The task is to find the biaxial strain in the (0001) plane that brings the density of ScInN2 (R-3m) to 6.383 g/cm³ within 0.010 g/cm³. To this end, calculations were performed with PBEsol in VASP 6.6.1. Calculations can be carried out only at the following settings: -1, 0, +1 and +2 %.

The initial run was made at 0 % and produced 6.564 g/cm³.

Because stretching a crystal usually lowers its density, a value that is too high indicates which side of the range to pursue. The run at +2 % was chosen on that basis and yields 6.377 g/cm³.

This lies within the tolerance of the target, and the search is concluded after two runs.